**Adjusting thickness of a film with (11-20) faces to reach a chosen minimum direct gap in ZnTe (wurtzite)**

Calculations with AM05 in SIESTA 5.4.2 were used to find the thickness of a film with (11-20) faces that brought the minimum direct gap of ZnTe (wurtzite) to 1.99 eV, within 0.03 eV. We could run the calculations at 6.4, 8.6, 10.7 and 12.8 Å, and at no other settings.

Started at 10.7 Å. Result: 2.15 eV. Too high. With only one point the direction was not known, so a second run followed at 8.6 Å, giving 2.34 eV. The change went away from the target. Reversed to 12.8 Å, which gave 2.00 eV. This result was close enough to the target of 1.99 eV, within the tolerance, and the search was finished.

The runs were as follows, in the order they were done.

| thickness (Å) | minimum direct gap (eV) |
|---|---|
| 10.7 | 2.15 |
| 8.6 | 2.34 |
| 12.8 | 2.00 |